# Matching a desired band gap within crystals of space group P3m1

This study searches 14 crystals of space group P3m1 for a band gap of 0.459 eV within 0.070 eV. Each candidate is evaluated in turn with PBE as implemented in FLEUR. Structural relaxation was carried out beforehand at the LDA level.

Each candidate is listed below together with its mean atomic mass, which is known beforehand.

```
candidate  mean atomic mass (u)
Ta2GeC                   111.64
CdSiBi2                  139.61
Ge3TeSeS                  76.09
HfTiTaN3                  74.89
MgHgSe2                   95.71
GaInN2                    53.14
Zn5CdTe6                 100.41
Zn6SeS5                   52.63
LaYO3                     55.16
MgZn3O4                   35.56
GaBiN2                    76.68
Al2GaP3                   36.10
CoNiRuSi6                 43.02
GaInBiAs                 117.11
```

Earlier results for crystals of space group P3m1 indicate that those with a higher mean atomic mass mostly have a smaller band gap, and this trend guides the choice of candidates.

Zn6SeS5 is calculated first and gives 1.858 eV. As this exceeds the target, a crystal with a higher mean atomic mass is chosen next: MgHgSe2, with 95.71 u, which gives 0.390 eV. The target is met by MgHgSe2, at 0.390 eV, after two runs.